## Tuning the lattice parameter a of SiC (wurtzite) through the pressure

The question here is which pressure brings the lattice parameter a of SiC (wurtzite) to 2.982 Å within 0.004 Å. It is answered with MEAM calculations in LAMMPS. At settings other than 0, 5, 10 and 20 GPa, no runs could be done.

The search begins at 0 GPa, and the result there is 3.055 Å. Up to this point the value was too high. It is known that pressure usually shortens the lattice parameters, so the search moved to 10 GPa and obtained 3.015 Å. From a straight line through the last two runs, the target should be reached near 18.2 GPa. The run at 20 GPa, the nearest available setting, gives 2.980 Å. The difference from the target is within the tolerance, and the search was complete after three runs.